At which pressure does the mean nearest-neighbour distance of W3Mo5N8 (P-6m2) come to 2.1326 Å, within 0.0010 Å? We settle this by calculations with MACE-MPA-0 in MACE. Calculations are available only at the following settings: 0, 5, 10 and 20 GPa.

At 5 GPa, the first run gives 2.1521 Å.

The value so far is too high. Since pressure usually brings the atoms closer together, the next setting to try is 20 GPa, which gives 2.1324 Å.

That is close enough to the target of 2.1326 Å, and the search stops.